Our goal was a density of states near the Fermi level of 0.306 states/eV per atom, within 0.007 states/eV per atom, for Co2NiSi6 (Immm). The question was which thickness of a film with (001) faces gave this, and we found out by calculation with WC in SIESTA. Before these calculations, the crystal structures had been relaxed with LDA. We could only run calculations at 5.6, 11.2, 16.8 and 22.5 Å, so we limited the search to these settings.

As a starting point we chose 5.6 Å. The result was 0.452 states/eV per atom.
We had started at one end of the range, and the result there was already too high. Because no setting lay further out on that side, the search could only continue in the other direction. The next run used 16.8 Å and returned 0.353 states/eV per atom.
That step was in the right direction but too short, so we continued to 22.5 Å. It gave 0.310 states/eV per atom.
That was close enough, and the search ended here.